Runs with SevenNet-l3i5 in SevenNet 0.13.0 are used to find the biaxial strain in the (010) plane at which TiGe2O6 (C2) reaches a density of 3.377 g/cm³. A deviation of up to 0.008 g/cm³ is accepted. The settings available for runs are -3, -2, -1 and 0 %, and no others.

At 0 %, the first run yields 3.263 g/cm³. So far the result is too low. Since stretching a crystal usually lowers its density, the next run uses −1 %. The result is 3.318 g/cm³. Drawing a straight line through the last two results gives about −2.1 %. The nearest setting we can use is −2 %. There the value is 3.374 g/cm³. This is close enough to the target of 3.377 g/cm³. The search is complete.